### Adjusting biaxial strain in the (001) plane to reach a target density in LuS (rock salt)

For LuS (rock salt), the question is which biaxial strain in the (001) plane gives a density of 8.729 g/cm³, with a tolerance of 0.020 g/cm³. The runs use PET-OMat-S in UPET. Calculations are available only at -0.75, 0, +0.75 and +1.5 %.

A first run at 0 % yields 8.844 g/cm³. So far the value is too high. It is known that stretching a crystal usually lowers its density, and this points to +1.5 % as the next setting. The calculation there gives 8.602 g/cm³. A straight line through the last two runs reaches the target at about +0.71 %. The nearest available setting is +0.75 %, which gives 8.721 g/cm³. The result is within the tolerance, and with that the search is complete after three runs.

All the runs described above are collected in the following table, in the order they were carried out.

\begin{tabular}{lr}
\hline
strain (\%) & density (g/cm³) \\
\hline
0 & 8.844 \\
1.5 & 8.602 \\
0.75 & 8.721 \\
\hline
\end{tabular}